Among 8 crystals that contain tellurium, we want one whose band gap is 1.925 eV, within 0.040 eV. The band gap comes from r2SCAN calculations in VASP, one crystal at a time. The structures used here come from an earlier relaxation with PBEsol, which is another method. The mean atomic mass of each candidate is already known. It is listed below.

| candidate | structure | mean atomic mass (u) |
|---|---|---|
| Pb3TeSe2 | P2_1/m | 151.2 |
| GaCu2BTe4 | I-4 | 89.8 |
| Bi2TeSe | R-3m | 156.1 |
| GeSnTeS | R3m | 87.8 |
| ZnAl2Te2Se2 | C2 | 76.1 |
| Ge4SnTe2S3 | R3m | 76.1 |
| BiSbTe4 | C2/m | 140.2 |
| RhTe2 | Pnnm | 119.4 |

For crystals that contain tellurium, earlier results show that a higher mean atomic mass mostly goes with a smaller band gap. We use this to pick the next candidate. First we calculate BiSbTe4. Its band gap is 0.000 eV. This falls short. We try ZnAl2Te2Se2, with a lower mean atomic mass of 76.1 u. It gives 1.911 eV. The search ends here, after two runs. This is the crystal we looked for.